### Tuning the biaxial strain in the (10-10) plane to reach a chosen volume per atom in ZnTe (wurtzite)

Which biaxial strain in the (10-10) plane brings the volume per atom of ZnTe (wurtzite) to 28.3 Å³? We accept anything within 0.1 Å³. To find out, we run Stillinger-Weber in LAMMPS 22 Jul 2025. The catch is that runs exist for -2.4, -1.2, 0, +1.2 and +2.4 % and for nothing in between.

The first run is at +2.4 %. It gives 29.1 Å³. Right now we are too high. From physics, stretching a crystal usually gives it more volume. So the next run should use 0 %. That run gives 28.4 Å³. That is close enough to the target. The search took two runs.